### Screening crystals of space group Imm2 by minimum direct gap

A minimum direct gap of 0.505 eV is wanted, within 0.050 eV. The candidates are 13 crystals of space group Imm2. Each is calculated in turn, with LDA in CP2K. The crystal structures were relaxed beforehand with PBE. This is a different method.

The mean atomic mass of each candidate is available beforehand. It is shown here.

| candidate | mean atomic mass (u) |
|---|---|
| AlGa2P3 | 43.23 |
| YSc2In2N5 | 47.85 |
| InBiTeS2 | 103.10 |
| MgCd4Te5 | 111.19 |
| Ga2SeS2 | 56.51 |
| Al4GaIn2P7 | 44.58 |
| Zn3Cd2TeSe4 | 86.44 |
| Sc2AlIn2N5 | 41.66 |
| Al3Ga2As2P3 | 46.32 |
| Ga5AsP4 | 54.74 |
| B5P3N2 | 17.50 |
| Al2Ga3As5 | 63.77 |
| Sc3AlInN5 | 34.67 |

Earlier results are available for crystals of space group Imm2. They show that those with a higher mean atomic mass mostly have a smaller minimum direct gap, and the candidates are chosen accordingly. The first choice is Al4GaIn2P7, with a result of 1.271 eV. The value is too high. The next candidate, Zn3Cd2TeSe4, has a higher mean atomic mass (86.44 u). For it, 0.242 eV is obtained. The value is too low. The next candidate, Al2Ga3As5, has a lower mean atomic mass (63.77 u). For it, 0.535 eV is obtained. This crystal is accordingly the one looked for, and no further crystals are examined.